The aim is to identify, among 9 films that contain copper, a crystal whose surface energy is 0.88 J/m² within 0.02 J/m². Calculations with PBE+D3 in CP2K are performed on one candidate at a time.

For each candidate the mean nearest-neighbour distance is known from prior calculations, as set out below.

```
candidate       crystal structure   film  mean nearest-neighbour distance (Å)
CuBiTeO(100)               P4/nmm  6.0 Å                               2.3953
MgAl2Cu(010)                 Cmcm  4.6 Å                               2.5644
CuAuSn2(001)                 Pnnm  8.6 Å                               2.6989
LaCuSeO(100)               P4/nmm  4.1 Å                               2.3611
Cu2SeBr(11-20)                R3m  5.8 Å                               2.3667
Sr2CuO3(001)                 Immm  6.4 Å                               2.1749
LaCuSb2(100)               P4/nmm  6.6 Å                               2.8641
GaCuSe2(110)                I-42d  6.0 Å                               2.3888
CuBi(11-20)             NiAs type  8.7 Å                               2.6408
```

Earlier results for films that contain copper show that those with a larger mean nearest-neighbour distance mostly have a higher surface energy, and this tendency guides the choice of candidates.

The initial candidate, Cu2SeBr(11-20), gives a value of 0.52 J/m². As the result is too low, CuBi(11-20) is chosen next, its mean nearest-neighbour distance of 2.6408 Å being larger. It produces 0.90 J/m². The value lies within the tolerance of the target, and the crystal sought has been identified after two runs.